Calculations with PBE+D3(BJ), performed in the unnamed plane-wave code, were used to establish at which share of La replaced by Y the lattice parameter a of LaIO (P4/nmm) came to 4.090 Å within a tolerance of 0.010 Å. No settings other than 0, 25, 50, 75 and 100 % could be used for the runs.

The first run, at 0 %, gave 4.141 Å.

Because the opening run sat at an extreme of the range and its result exceeded the target, the search continued from the one side left open. Setting 25 % was tried next and yielded 4.084 Å.

This met the target of 4.090 Å within the tolerance, and no further runs were made.